This section seeks the pressure for which Ru2SiGe (P2_1) attains a lattice parameter a of 4.741 Å, allowing a deviation of 0.002 Å. The lattice parameter a is calculated with PET-OMAD-S using UPET 0.3.1. Runs were possible at 0, 1.5, 3 and 4.5 GPa only, and the discussion below is confined to these settings.

Beginning at 0 GPa, the first run returns 4.752 Å. At 1.5 GPa, the calculation gives 4.740 Å. This setting was selected because the preceding value was too high and because pressure usually shortens the lattice parameters. As this value is within the tolerance of the target, the search is concluded, having required two runs in total. Interpolation between the calculated points indicates that exactly 4.741 Å would correspond to a setting of about 1.38 GPa.